At which strain along [0001] under uniaxial stress does the density of GaIn3TeSe3 (P3m1) reach 5.531 g/cm³? A deviation of 0.008 g/cm³ is allowed. The runs use PET-MAD-S 1.6+D3(BJ) in UPET. The settings at which a calculation may be performed are restricted to -2, -1, 0, +1 and +2 %.

A first calculation at -1 % gives 5.493 g/cm³. So far the result was too low. It is known that stretching a crystal usually lowers its density. That pointed to -2 % as the next setting. The run gave 5.532 g/cm³.

The target is met within the tolerance. That ends the search after two runs. Exactly 5.531 g/cm³ lies at about -1.97 %. This follows from interpolating between the runs.